# Finding the shear strain between [100] and [010] that gives CdZnS2 (Cm) a chosen minimum direct gap

This section searches for the shear strain between [100] and [010] that gives CdZnS2 (Cm) a minimum direct gap of 3.244 eV, within 0.005 eV, using PBE0@PBE in GPAW 26.7.0. Before these calculations, the structures had been relaxed with PBEsol. Runs are limited to 0, +1.8, +3.6 and +5.4 %, and no other setting can be chosen.

Our first setting is +1.8 %. The result is 3.281 eV. Since the result is too high and a single point says nothing about the direction, we add a run at +3.6 %, which gives 3.244 eV. That is close enough: 3.244 eV at +3.6 %. The search is finished after two runs.